The question is which of 11 crystals of space group I4/mmm has a band gap of 1.467 eV, within 0.100 eV. The band gap is calculated with LDA in GPAW, one candidate at a time. The calculations start from structures relaxed earlier with PBEsol. The candidates and their known mean atomic mass are these:

| candidate | mean atomic mass (u) |
|---|---|
| Zr2N2O | 45.3 |
| Li2CN2 | 10.8 |
| Zr2Cd | 98.3 |
| Nb2O5 | 38.0 |
| MnAl2Ni3 | 47.5 |
| Li2PdH4 | 17.8 |
| Ta2O5 | 63.1 |
| CeNi2Si2 | 62.7 |
| SrCu2As2 | 72.9 |
| Mg2ZnO3 | 27.0 |
| CaHg2As2 | 118.2 |

In crystals of space group I4/mmm, as earlier results show, the band gap mostly falls as the mean atomic mass rises, being smaller where the mean atomic mass is higher, and the choice follows this. The first candidate is MnAl2Ni3, with a band gap of 0.000 eV. This result is too low, so a crystal with a lower mean atomic mass is taken next: Li2CN2, with a mean atomic mass of 10.8 u. It gives 3.377 eV. A straight line through the last two results puts the target at a mean atomic mass of about 31.6 u. Of the crystals left, Mg2ZnO3 comes nearest, at 27.0 u, and gives 2.388 eV. A straight line through the two latest results suggests a mean atomic mass near 42.1 u. The remaining crystal closest to it is Zr2N2O (45.3 u), with a result of 1.526 eV. This crystal is therefore the one sought, found after four runs.